For Cd5TeSeS3 (Imm2), we search for the pressure that gives a change in volume per atom of -11.98 %, within 0.40 %, using PBE as implemented in VASP 6.6.1. We compute this quantity only at 2, 4, 6 and 8 GPa.

A first calculation at 6 GPa gives -9.55 %.
This lies above the target, and one point cannot show how the value changes, so a second run follows at 8 GPa. It gives -11.85 %.
With -11.85 % at 8 GPa, the result matches the target of -11.98 %, and the search takes two runs.